### Finding the strain along [0001] under uniaxial stress that gives Sc4AlN5 (R-3m) a chosen volume per atom

The task is to find the strain along [0001] under uniaxial stress at which Sc4AlN5 (R-3m) has a volume per atom of 10.696 Å³. A result within 0.020 Å³ counts. We use PBEsol in VASP 6.6.1. Runs are possible at -2.4, -1.2, 0, +1.2 and +2.4 %, and at no other setting.

The first run is at 0 %. It gives 10.618 Å³. So far the value is too low. Since stretching a crystal usually gives it more volume, the search moves to +2.4 %. That run gives 10.790 Å³. A linear estimate from the last two runs puts the target near +1.1 %. We take the closest setting we have, +1.2 %. The result is 10.702 Å³. That is within the tolerance, so the search ends.